## How the number of layers must be set to reach the wanted electron affinity in PbO (Pbcm)

Task: determine the number of layers for which the electron affinity of PbO (Pbcm) equals 2.39 eV to within 0.03 eV, using r2SCAN+rVV10 calculations in the unnamed plane-wave code. The available settings are 1, 2, 3 and 4 layers. Runs cannot be performed anywhere else.

Starting at 4 layers, the calculation gives 2.44 eV.

The first run, at the outermost setting, gave a value that is too high. With that, the search can only move in one direction. Next comes 2 layers, with a result of 2.20 eV.

The results at 2 layers and 4 layers bracket the target. At 3 layers, between them, we obtain 2.37 eV.

The result agrees with the target of 2.39 eV within the tolerance, so no further runs are needed.

The runs described above are collected in the following table, in the order they were performed.

```
layers,electron affinity (eV)
4,2.44
2,2.20
3,2.37
```